**Biaxial strain in the (010) plane as a handle on the density of WMoAs2P2 (Cm)**

Here's a search for the biaxial strain in the (010) plane at which WMoAs2P2 (Cm) has a density of 8.29 g/cm³ (tolerance 0.01 g/cm³). All runs are PET-OMat-S, done in UPET 0.3.1. For reference, the setup only allows runs at 0, +0.75, +1.5 and +2.25 %.

Starting at 0 %, the result is 8.52 g/cm³. As the value is too high and stretching a crystal usually lowers its density, the search shifts to +0.75 %. That run gave 8.44 g/cm³. A straight line through the last two runs hits the target at about +2.16 %. The nearest setting available is +2.25 %, which gives 8.29 g/cm³. This one is inside the tolerance, which ends the search.